Search among crystals of space group Cm that contain sulfur for a target Debye temperature

This report tracks a search among 10 crystals of space group Cm that contain sulfur for a Debye temperature of 202.4 K within 3.0 K, using PET-OMAD-S in UPET, one candidate per run. The volume per atom of each candidate is known from earlier calculations:

| candidate | volume per atom (Å³) |
|---|---|
| Cd4SeS3 | 25.6 |
| Hg2SeS | 27.0 |
| Cu2HgSnTeSeS2 | 23.6 |
| Li2HgSnSe3S | 24.8 |
| BiSb3Te4S2 | 29.5 |
| Zn5CdTe2Se3S | 24.5 |
| Cu2HgGeTeSeS2 | 22.2 |
| Cu2HgSiTeSeS2 | 21.6 |
| Mg5TeSe2S2 | 20.2 |
| Cd8Te6SeS | 32.1 |

Earlier results for crystals of space group Cm that contain sulfur show that those with a larger volume per atom mostly have a lower Debye temperature. This guides the choice.

1. Run 1, Cd8Te6SeS: 161.4 K.
2. The value falls short, so we choose a smaller volume per atom. BiSb3Te4S2, with 29.5 Å³, gives 165.0 K.
3. This is too low, so next is a crystal with a smaller volume per atom: Hg2SeS, with 27.0 Å³. It gives 144.0 K.
4. The result for Hg2SeS moved away from the target, against the rule of thumb, so volume per atom is not all that counts. The search continues. Since the value is too low, we pick Cu2HgSnTeSeS2, whose volume per atom is smaller at 23.6 Å³. The result is 202.6 K.

The target of 202.4 K is met, and the search ends with this crystal.